## A screen of sulfur-doped crystals that contain tellurium by gap between filled and empty levels

Which of 8 sulfur-doped crystals that contain tellurium has a gap between filled and empty levels of 0.417 eV, within 0.030 eV? This is answered by calculating the gap between filled and empty levels of one candidate at a time, with r2SCAN+D3(BJ) in the unnamed code. Earlier calculations give the distance to the site's neighbours for every candidate, as shown in the following table.

| candidate | crystal structure | defect | mean distance to neighbours (Å) |
|---|---|---|---|
| Bi3SbTe5Se | R3m | S-doped, cell of 40 atoms | 2.77 |
| In3CuP2Te2 | P-4m2 | S-doped, cell of 32 atoms | 2.64 |
| SbAs3Te6 | P2_1/m | S-doped, cell of 40 atoms | 2.64 |
| InSiTe3 | P-31m | S-doped, cell of 30 atoms | 2.14 |
| InCuTe2 | I-42d | S-doped, cell of 32 atoms | 2.43 |
| GaIn3TeSe3 | P3m1 | S-doped, cell of 32 atoms | 2.52 |
| Sb2Te2Se | R-3m | S-doped, cell of 35 atoms | 2.67 |
| As2Te3 | R-3m | S-doped, cell of 35 atoms | 3.16 |

Among sulfur-doped crystals that contain tellurium, earlier results suggest that the gap between filled and empty levels mostly falls as the distance to the site's neighbours rises. The search uses this to choose the next candidate.

S-doped InSiTe3 is calculated first, with a result of 0.644 eV. That is above the target. The next candidate therefore has a larger distance to the site's neighbours: S-doped InCuTe2, at 2.43 Å, which gives 0.424 eV. This crystal fits the search, and no further candidates are needed.